At which pressure does the mean nearest-neighbour distance of BaO (rock salt) come to 2.7553 Å, within 0.0020 Å? Calculations with PET-MAD-S 1.6+D3(BJ), performed in UPET, are used to answer this. Only the following settings can be evaluated: 0, 1, 2 and 4 GPa.

The starting point is 0 GPa. The result there is 2.7599 Å. At this stage the result is too high. It is known that pressure usually brings the atoms closer together. The search therefore moves to 1 GPa, where the value is 2.7479 Å. No setting is found. The target of 2.7553 Å falls between the results of 0 GPa and 1 GPa, which are adjacent settings, and neither is within the tolerance. The result for 0 GPa, 2.7599 Å, is the closer of the two. Linear interpolation gives about 0.4 GPa as the setting that would meet the target.